For SiO2 (P3_121), the band gap depends on the biaxial strain in the (0001) plane. The search seeks a band gap of 7.785 eV, within 0.009 eV. The calculations use VASP with HSE06. The crystal structures had been relaxed with PBEsol before these calculations. Calculations are available only at -3, -2, -1 and 0 %.

At 0 %, the first result is 7.670 eV. A result that is too low at an extreme setting leaves settings on one side only. The search therefore continued with −1 %. This run gave 7.730 eV. A straight line through the last two runs reaches the target at about −1.9 %. The nearest available setting is −2 %. It gives 7.790 eV. The result lies within the tolerance. No further runs were needed.

All runs are given in the following table. They appear in the order in which they were made.

```
strain (%)  band gap (eV)
0                   7.670
−1                  7.730
−2                  7.790
```